Out of 11 crystals of three elements, I wanted one whose band gap came to 1.133 eV within 0.080 eV. I ran PBE calculations in VASP, one candidate after another.

The table below lists the formation energy of each candidate, taken from earlier calculations.

| candidate | structure | formation energy (eV/atom) |
|---|---|---|
| Al4As3P | P3m1 | -0.5114 |
| GaInSb2 | Pmc2_1 | -0.1203 |
| Nb4Si3C | Pm-3m | -0.0462 |
| Sr4As2O | I4/mmm | -1.6111 |
| Mn2SbCl | P-6m2 | -0.0467 |
| Mg2SO4 | P2/c | -1.5209 |
| Ti2Co3Mo3 | Amm2 | 0.0964 |
| TlGeI3 | P2_1/m | -0.5564 |
| Ba4SrO5 | I4/mmm | -2.5123 |
| AgGaS2 | R3m | -0.3326 |
| BaMnGe | P4/nmm | -0.3328 |

Earlier results for crystals of three elements showed that those with a higher formation energy mostly had a smaller band gap, so I used that to guide the choice.

My first pick was GaInSb2, with a result of 0.000 eV.

Since the value was too low, I went for Mg2SO4, with a lower formation energy of -1.5209 eV/atom. It came out at 1.163 eV.

With this crystal inside the tolerance, the search was complete after two runs.